# Finding the strain along [0001] under uniaxial stress that gives Cd6HgTe7 (R3m) a chosen mean nearest-neighbour distance

This search asks which strain along [0001] under uniaxial stress gives Cd6HgTe7 (R3m) a mean nearest-neighbour distance of 2.9072 Å, with a tolerance of 0.0030 Å. The answer comes from a series of calculations with RPBE in SIESTA. Only -3, -1.5, 0, +1.5 and +3 % are available as settings for the runs, and any answer must be chosen from among them.

At 0 %, the starting point of the search, the result is 2.9135 Å. With a value that is too high, we can use what physics tells us to pick the next setting. In this case stretching a crystal usually moves its atoms apart, which points toward −1.5 %, and that setting gives 2.8985 Å. Since −1.5 % and 0 % are neighbours and the target 2.9072 Å lies between their results, there is nothing left to try, and neither result is close enough. The best we can offer is 0 %, with 2.9135 Å. A straight line through the two results reaches the target at roughly −0.6 %.